### Crystal selection by density among crystals of space group Pm

The question is which of 13 crystals of space group Pm has a density equal to 1.38 g/cm³ to within 0.30 g/cm³. Candidates are calculated one after another with PBE, using VASP.

For guidance, the previously known mean atomic mass of each candidate is listed.

\begin{tabular}{lr}
\hline
candidate & mean atomic mass (u) \\
\hline
BaTiO3 & 47 \\
SnPbO2 & 89 \\
Li3Br & 25 \\
K16H & 37 \\
Na16H & 22 \\
Rb16H & 80 \\
Ca2P & 37 \\
SnPb5Se6 & 136 \\
Sc2BP3 & 32 \\
LiAg3Cl3 & 62 \\
Si3C3N8 & 17 \\
Sc3AlP & 39 \\
CoOsP3 & 68 \\
\hline
\end{tabular}

Among crystals of space group Pm, a higher mean atomic mass has mostly gone with a higher density in earlier results. The next candidate is chosen on this basis.

Run 1, Ca2P: 2.05 g/cm³. Above target. Selecting a lower mean atomic mass: Li3Br, mean atomic mass 25 u, result 1.47 g/cm³. This is the crystal that was looked for. No further candidates are examined.